For a set of 12 crystals that contain tantalum, the task is to find one with a density of states near the Fermi level of 0.32 states/eV per atom, within 0.02 states/eV per atom. Candidates are calculated one by one with r2SCAN in GPAW. The mean atomic mass is already known for each candidate and is listed in the table below.

| candidate | mean atomic mass (u) |
|---|---|
| TaB2 (P6/mmm) | 67.52 |
| HfTaVN3 (P3m1) | 75.40 |
| Ta3Ge2PbC2 (Cmm2) | 114.92 |
| Hf3TaC4 (Pm-3m) | 95.56 |
| TaNbW2 (P2/m) | 160.38 |
| Ta2WMo3 (Amm2) | 138.93 |
| TaNb3As2P2 (Cm) | 83.93 |
| Ta2SiGe (Immm) | 115.65 |
| TiTa2WSi4 (Pmm2) | 88.24 |
| Ta3Nb3C2N (P3) | 95.51 |
| Ta4Ru2N3 (C2/m) | 107.55 |
| BaTaO3 (cubic perovskite) | 73.26 |

Earlier results for crystals that contain tantalum show that those with a higher mean atomic mass mostly have a higher density of states near the Fermi level. This was used to guide the choice of the next candidate.

We start with Ta2WMo3, which gives a density of states near the Fermi level of 0.48 states/eV per atom. Because this is too high, we move to a lower mean atomic mass and calculate Ta3Ge2PbC2, whose mean atomic mass is 114.92 u. This gives 0.58 states/eV per atom. The result of Ta3Ge2PbC2 goes against the rule of thumb and lies further from the target, so the mean atomic mass does not explain everything. The search continues. Since the value is too high, the next candidate is HfTaVN3, with a lower mean atomic mass of 75.40 u. Its result is 0.57 states/eV per atom. Since the value is too high, the next candidate is TaB2, with a lower mean atomic mass of 67.52 u. Its result is 0.33 states/eV per atom. This crystal is therefore the one the search was looking for.